NiCu8Ag6Pt (Pm): choice of biaxial strain in the (010) plane for a target in-plane stress

Question: which biaxial strain in the (010) plane brings the in-plane stress of NiCu8Ag6Pt (Pm) to −5.59 GPa, within 0.50 GPa? Method: PET-OMAD-S in UPET 0.3.1. Only -2.4, -1.2, +1.2 and +2.4 % can be used as settings.

The first run, at +1.2 %, gives 2.70 GPa. The value so far is too high. It is known that more stretching needs more tensile stress. The next setting is therefore −2.4 %. It gives −5.50 GPa. The search ends here, after two runs. The result is within the tolerance.